This study addressed the shear strain between [1-100] and [0001] required for a Fermi velocity of 5.097 ×10⁵ m/s in CoPdO2 (R-3m), within 0.008 ×10⁵ m/s. The Fermi velocity was calculated with optB86b-vdW using VASP 6.6.1. The geometries were taken from an earlier relaxation with r2SCAN. Only the settings 0, +1.5, +3 and +4.5 % were available for the calculations.

A first calculation was performed at +3 % and yielded 5.081 ×10⁵ m/s. With the value below the target and only one run available, the direction was unknown. A second run at +1.5 % gave 5.119 ×10⁵ m/s. No setting satisfied the tolerance. The target of 5.097 ×10⁵ m/s fell between the results for +1.5 % and +3 %, which are neighbours among the available settings. +3 % gave the nearest value, 5.081 ×10⁵ m/s. A straight-line interpolation between the two results reached the target at about +2.4 %.